Which of the films that contain germanium has the ionisation energy we want

Out of 9 films that contain germanium, we want the one with an ionisation energy of 7.424 eV, give or take 0.090 eV. Each candidate gets its own r2SCAN run in the unnamed plane-wave code. Earlier calculations gave the mean nearest-neighbour distance for every candidate. The table lists them.

```
candidate          crystal structure                    film  mean nearest-neighbour distance (Å)
HfGeO4(001)                   I4_1/a                   5.3 Å                               1.8263
BaLi2GeS4(100)                 I-42m                   6.7 Å                               2.3756
Ag2GeTeS2(100)                  Imm2                   4.1 Å                               2.3144
GeSn4Te4Se(11-20)                R3m                   8.7 Å                               2.8454
Cu2GeS3(100)                    Imm2                   7.5 Å                               2.2122
Al2Ga2GeO8(001)                 C2/m                  15.2 Å                               1.8179
GeSn5C4(11-20)                   R3m                   3.7 Å                               2.1139
ZrGe2O6(10-11)                     –  12 Å, O at the surface                               1.8687
MgGeP2(010)                   Pna2_1                  16.3 Å                               2.3497
```

Earlier results on films that contain germanium tell us something. Mean nearest-neighbour distances and ionisation energies mostly move in opposite directions there. A larger mean nearest-neighbour distance points to a lower ionisation energy. That guides the search.

The first run is BaLi2GeS4(100), and it gives 6.392 eV. Too low. So next we want a smaller mean nearest-neighbour distance. That's GeSn5C4(11-20), at 2.1139 Å. It gives 5.041 eV. The result for GeSn5C4(11-20) moved away from the target. That goes against the rule of thumb. So the mean nearest-neighbour distance isn't all that counts. We keep going. Since the result lies below the target, the next candidate has a smaller mean nearest-neighbour distance. It is HfGeO4(001), at 1.8263 Å, and it gives 7.714 eV. Linear estimate: a mean nearest-neighbour distance of about 1.8575 Å. Closest remaining: ZrGe2O6(10-11), at 1.8687 Å. Value: 7.383 eV. That matches 7.424 eV. This is the one. It took four runs.